The aim is to find the strain along [100] under uniaxial stress at which Al2GaAs3 (Imm2) has a band gap of 1.235 eV within 0.020 eV, using PBEsol calculations in VASP. Runs are available only at -3.6, -2.4, -1.2 and 0 %.

The first run, at 0 %, gives 1.333 eV. The first result, obtained at the outermost setting, exceeds the target. All remaining settings therefore lie in one direction, and the next run, with -2.4 %, gives 1.135 eV. The last two results, joined by a straight line, point to about -1.2 %. We run the nearest available setting, -1.2 %, and obtain 1.248 eV. The value falls inside the tolerance, and the search ends here.